Task: find the biaxial strain in the (001) plane at which the c-axis Drude plasma energy of Ir (fcc) reaches 10.06 eV, within 0.07 eV. Calculations use PBE in Elk 10.4.9. The crystal structures were relaxed with PBEsol beforehand. Calculations are restricted to the settings -3, -1.5, +1.5 and +3 %.

The initial calculation is made at +1.5 % and returns 10.44 eV. The result lies above the target. A second run at -1.5 % is made to find the direction and yields 11.14 eV. By a linear estimate the target lies at about +3.1 %. The nearest setting, +3 %, is run next and gives 10.10 eV. That meets the target of 10.06 eV within the set tolerance, so no further runs are needed.